There are 9 crystals of space group Cmcm to choose from. We want one with a band gap of 5.64 eV, give or take 0.30 eV. We calculate one candidate at a time with G0W0@PBE in VASP. The relaxation of the structures was done beforehand, with PBE.

We already know the mean atomic mass for all candidates. The table shows these values.

| candidate | mean atomic mass (u) |
|---|---|
| NaHO | 13 |
| NaBF4 | 18 |
| WO3 | 58 |
| LiTaO3 | 47 |
| AgBF4 | 32 |
| Si | 28 |
| NaClO4 | 20 |
| CsAuSe | 136 |
| Na2AuP | 68 |

For crystals of space group Cmcm, earlier results show that the mean atomic mass and the band gap mostly move in opposite ways. So a higher mean atomic mass points to a smaller band gap. I chose candidates with this in mind. First we calculate Na2AuP. It gives 0.56 eV. The result is below the target. The next candidate should have a lower mean atomic mass. We choose NaBF4, at 18 u. It gives 12.50 eV. We draw a straight line through the last two results. It meets the target at a mean atomic mass of about 47 u. The nearest remaining crystal is LiTaO3 (47 u). Its result is 5.73 eV. It meets the target within the tolerance. The search needed three runs to find this crystal.